For Ba2SnO4 (I4/mmm), we look for the biaxial strain in the (001) plane at which the band gap comes to 2.572 eV, allowing 0.010 eV either way. We use vdW-DF-C09 in SIESTA 5.4.2 for each calculation. For this question, the runs are limited to -3.6, -2.4, -1.2 and 0 %. Other settings cannot be computed here.

The calculation at 0 % comes first and gives 2.381 eV.
Here is what we know so far: the first run used the end of the range, and its value is too low. The remaining settings all lie on one side of it. Trying -1.2 % next, we get 2.478 eV.
The linear estimate from the last two runs is about -2.4 %. The closest setting we can use is -2.4 %, which gives 2.565 eV.
That is close enough to the target of 2.572 eV, so the search stops here after three runs.